Finding the pressure that gives NaYF4 (R-3m) a chosen minimum direct gap

For NaYF4 (R-3m), the question is which pressure brings the minimum direct gap to 6.91 eV, within 0.02 eV. Runs with LDA in VASP settle it. Calculations are available only at the following settings: 0, 2.5, 5 and 7.5 GPa.

We begin at 0 GPa and obtain 6.77 eV.

The first run used a setting at one end of the available range, and its value came out too low. Only the settings on one side of it therefore remain, and the next is 5 GPa, which gives 7.01 eV.

Drawing a straight line through the last two results, we expect the target at about 2.9 GPa. The closest setting we can use is 2.5 GPa. It gives 6.90 eV.

This lies within the tolerance of the target, so the search ends after three runs.